The question is which of 13 crystals that contain germanium has a minimum direct gap of 1.1 eV, within 0.1 eV. The minimum direct gap is calculated for one candidate at a time with LDA in PySCF 2.15.1. The crystal structures had been relaxed with r2SCAN+rVV10 before these calculations. Each candidate's mean atomic mass is already available and appears in the table below.

| candidate | structure | mean atomic mass (u) |
|---|---|---|
| GeSnO2 | P4mm | 55.83 |
| GeBi3SbTe7 | P3m1 | 142.88 |
| Ge2P2Te5 | P-3m1 | 93.91 |
| GeBi3SbS7 | P3m1 | 87.15 |
| Ge2Bi2Te5 | P-3m1 | 133.47 |
| GeSnSeS | P2_1/m | 75.59 |
| GeO | P4/nmm | 44.31 |
| GeBi2Se4 | R3m | 115.21 |
| ScGeBi3Se7 | P3m1 | 108.11 |
| Ge2TeSe | Pmc2_1 | 87.96 |
| GeSnS4 | P-3m1 | 53.26 |
| Ge4TeSe3 | P2_1/m | 81.88 |
| Ge2Sb2S5 | P-3m1 | 61.01 |

Earlier results for crystals that contain germanium show that those with a higher mean atomic mass mostly have a smaller minimum direct gap. This guides the choice of the next candidate. I start with Ge2P2Te5, which gives 0.3 eV. Below target. The next choice is GeO, with a lower mean atomic mass of 44.31 u, giving 1.7 eV. A straight line through the last two results puts the target at a mean atomic mass of about 65.57 u. Of those left, Ge2Sb2S5 comes nearest (61.01 u). It gives 0.4 eV. A linear estimate from the last two results gives a mean atomic mass of about 52.02 u. The closest remaining candidate is GeSnS4 (53.26 u). Its result is 1.1 eV. The search is complete after four runs, since this crystal is the one that was looked for.